The aim is the biaxial strain in the (10-10) plane at which the volume per atom of Al2GaIn3N6 (P3m1) comes to 13.188 Å³, within 0.020 Å³. The runs use PBEsol in VASP. Only the settings 0, +0.5, +1 and +1.5 % can be computed.

The search starts at 0 %, which gives 13.078 Å³. The value so far is too low. Since stretching a crystal usually gives it more volume, the next run uses +0.5 %, which gives 13.158 Å³. The direction was right, the step too small. At +1 %, further along, the value is 13.235 Å³. The settings +0.5 % and +1 % are neighbours, and the target of 13.188 Å³ falls between their results. Neither is within tolerance. The best available is +0.5 %, with 13.158 Å³. Interpolation between the two suggests about +0.69 %.